Tuning the mean nearest-neighbour distance of Zr2TaNbN4 (P-6m2) by adjusting the biaxial strain in the (11-20) plane

The question is simple: for which biaxial strain in the (11-20) plane does the mean nearest-neighbour distance of Zr2TaNbN4 (P-6m2) come to 2.216 Å, within a margin of 0.001 Å? Calculations with PBE in GPAW supply the answer. The calculations can only be run at a fixed set of settings, however: -0.75, 0, +0.75 and +1.5 %.

A first calculation at 0 % comes out at 2.230 Å.
Because stretching a crystal usually moves its atoms apart, a value that is too high points towards -0.75 %. Running that setting yields 2.216 Å.
That is within the tolerance, so the search stops here.